Finding the pressure for a target volume per atom in GeSb2Te3Se (Imm2)

The question is at which pressure the volume per atom of GeSb2Te3Se (Imm2) reaches 29.2 Å³, within 0.1 Å³. Calculations with PBEsol in VASP answer it. Runs can be carried out at 0, 1, 2 and 3 GPa and at no other settings.

We begin with a run at 0 GPa. This gives 30.1 Å³.

At this point the value is too high. The relevant fact is that pressure lowers the volume per atom. This points to 2 GPa as the next setting. The run gives 28.5 Å³.

A straight line through the two latest runs suggests about 1.1 GPa. The run is made at 1 GPa, the closest available setting. It gives 29.2 Å³.

The result lies within the tolerance. The search took three runs in total.

The runs described above are summarized in the next table. Their order is the order in which they were made.

```
pressure (GPa)  volume per atom (Å³)
0                               30.1
2                               28.5
1                               29.2
```